# Selecting from crystals of four elements by Debye temperature

Which of the 14 crystals of four elements has a Debye temperature of 664.31 K, within 10.00 K? We calculate the Debye temperature of one candidate after another with LDA in the unnamed plane-wave code.

Earlier calculations provide the volume per atom for each of the candidates, which we collect in the table below.

| candidate | structure | volume per atom (Å³) |
|---|---|---|
| CaCoNiSi2 | I-4m2 | 14.215 |
| MnInNiRh | Pmmm | 13.724 |
| BaLaFe2O6 | Fm-3m | 11.001 |
| Si7Ge3SnC5 | Cm | 14.013 |
| Mg2SiGeAs4 | I-4 | 23.296 |
| CaTi2PbO6 | P4/mmm | 11.357 |
| Li3PSeS3 | Cm | 19.021 |
| LaScNb2O8 | C2 | 11.832 |
| Sc3GaInN5 | R3m | 10.785 |
| BaLaTi2O6 | Fm-3m | 11.889 |
| Y2ScInN4 | R-3m | 12.736 |
| Ca2HfSnO6 | C2/m | 12.252 |
| Cu3Au4PdSn4 | C2/m | 17.424 |
| MnGaNiRh | Pmmm | 12.262 |

Earlier results for crystals of four elements show that those with a larger volume per atom mostly have a lower Debye temperature, and we use this to guide the choice of the next candidate.

1. For the first candidate, Y2ScInN4, the calculation gives 598.24 K.
2. The result is too low, so we pick BaLaFe2O6, which has a smaller volume per atom of 11.001 Å³. Its calculation gives 579.29 K.
3. This goes against the rule of thumb, since BaLaFe2O6 lands further from the target. Other things than the volume per atom matter too, and the search carries on. Since the result is below the target, we turn to a crystal with a smaller volume per atom, namely Sc3GaInN5 (10.785 Å³). It gives 665.78 K.

The search is thus finished after three runs, since this crystal is the one we set out to find.